The task is to find, among 10 crystals that contain palladium, a crystal whose volume per atom is 14.98 Å³, within 0.10 Å³. Each candidate is calculated in turn with PET-OMat-S as implemented in UPET.

The following table gives the mean atomic mass, which is known for all candidates.

```
candidate           mean atomic mass (u)
Li2Pd7Pt7 (C2)                     132.8
HfPd3 (Cu3Au type)                 124.4
V3Pd3Pt2Ge2 (P3m1)                 100.8
PdPt3Si4 (Cm)                      100.5
MnAlPd2 (Heusler)                   73.7
SrPd2O6 (P-31m)                     44.1
MnFe2Pd3 (P2/m)                     81.0
CrPdO2 (C2/m)                       47.6
Ni2Pd2Si3Sn (Pm)                    66.6
Zr2NiPd (P4/mmm)                    86.9
```

Earlier results for crystals that contain palladium show a tendency for the volume per atom to be larger when the mean atomic mass is higher. This is used to guide the selection.

The search begins with HfPd3. Its volume per atom is 16.08 Å³.

The result lies above the target. Moving to a lower mean atomic mass, we calculate V3Pd3Pt2Ge2 (mean atomic mass 100.8 u) and find 17.28 Å³.

Against the expected trend, V3Pd3Pt2Ge2 moves the result away from the target, which shows that the mean atomic mass is not all that counts. We continue the search. Since the result is too high, the next candidate should have a lower mean atomic mass. We choose Ni2Pd2Si3Sn, with 66.6 u, and obtain 14.90 Å³.

The search thus ends with this crystal, which meets the target within the tolerance.